Finding a target elastic constant C33 among crystals of space group P-6

Among 8 crystals of space group P-6, we look for one whose elastic constant C33 is 534 GPa, to within 20 GPa. Each candidate is calculated separately with PET-MAD-S 1.6, using UPET 0.3.1.

The following table gives the volume per atom for each candidate, as obtained in earlier calculations.

| candidate | volume per atom (Å³) |
|---|---|
| ZrWN2 | 11.77 |
| ZrTaN2 | 12.11 |
| Ca3Ag3BiP2 | 21.99 |
| TaMoC2 | 11.50 |
| SrTiZn6Ge3 | 17.40 |
| Ge3Sn3N8 | 14.33 |
| Ge3Sn3P5N3 | 20.33 |
| Ge3Sn3P2N6 | 17.34 |

Among crystals of space group P-6, a larger volume per atom has mostly gone together with a lower elastic constant C33 in earlier results. This helps us decide which candidate to try next.

We start the search with Ge3Sn3N8 and obtain 295 GPa.

The result is below the target. We therefore choose a candidate with a smaller volume per atom, namely TaMoC2 at 11.50 Å³, and obtain 670 GPa.

From a linear estimate based on the last two runs, the target should lie at a volume per atom near 12.53 Å³. The closest candidate left is ZrTaN2, with 12.11 Å³. Its result is 521 GPa.

Since this falls within the tolerance, this crystal is the answer, found after three runs.